We are looking among 8 crystals of space group I-42m that contain tellurium for one with a minimum direct gap of 1.507 eV, to within 0.050 eV. Each candidate is calculated separately with HSE06 in the unnamed code.

Earlier calculations give the volume per atom for each candidate, as listed below.

```
candidate	volume per atom (Å³)
MgCu2GeTe4	28.663
Ca2GaAgTe4	37.583
Mg2GaAgTe4	32.348
ZnCu2GeTe4	27.509
Zn2AlAgTe4	29.903
Al2CuAgTe4	29.123
CdCu2SiTe4	28.266
Li2CdSiTe4	30.439
```

Among crystals of space group I-42m that contain tellurium, a larger volume per atom mostly goes with a larger minimum direct gap, according to earlier results. This tells us where to look first.

First up is CdCu2SiTe4, with a result of 1.320 eV.

Too low. The next candidate is Al2CuAgTe4, with a larger volume per atom of 29.123 Å³, and it gives 1.482 eV.

That is close enough to 1.507 eV, and this crystal is the one we were after.